The aim here is to find the biaxial strain in the (0001) plane at which the density of Al2S3 (P6_1) reaches 2.302 g/cm³, to within 0.005 g/cm³. This was done with calculations using PBE in ABINIT. For this part of the report, the only settings that could be modelled were -1, 0, +1 and +2 %.

A first run was made at 0 %, and the result is 2.274 g/cm³. It is known that stretching a crystal usually lowers its density. As the result up to this point was too low, this pointed towards −1 %, which gave 2.305 g/cm³. Since this is within the tolerance, the search stopped at this point, having taken two runs.